Target: a lattice parameter a of 4.0588 Å within 0.0100 Å, among 16 crystals of space group P4/mmm. Each candidate is calculated in turn with PBEsol+U in the unnamed code.

Already known mean atomic mass per candidate:

| candidate | mean atomic mass (u) |
|---|---|
| NbPb2BiO6 | 81.23 |
| La2ScFeO6 | 47.46 |
| TaPb2BiO6 | 90.03 |
| Ba2ZrSnO6 | 58.06 |
| ScFeBi2O6 | 61.48 |
| Sr2TiSnO6 | 43.78 |
| Ba2ZrHfO6 | 64.04 |
| VPb2BiO6 | 77.03 |
| TiSnPb2O6 | 67.70 |
| HfTiO4 | 48.39 |
| KLaTi2O6 | 36.97 |
| Ba2TiSnO6 | 53.72 |
| Ba2HfTiO6 | 59.70 |
| Ca2TiSnO6 | 34.27 |
| KLaZr2O6 | 45.64 |
| Ba2ZrTiO6 | 50.97 |

The search is guided by earlier results for crystals of space group P4/mmm: where the mean atomic mass is higher, the lattice parameter a is mostly larger as well.

1. Starting with La2ScFeO6: lattice parameter a 3.9344 Å.
2. Below the target, so a higher mean atomic mass is tried next. Ba2ZrSnO6, at 58.06 u, gives 4.1632 Å.
3. The last two results, joined linearly, point to a mean atomic mass of about 53.22 u. Of those left, Ba2TiSnO6 is closest (53.72 u). Result 4.0567 Å.

Close enough to 4.0588 Å, so this is the crystal sought.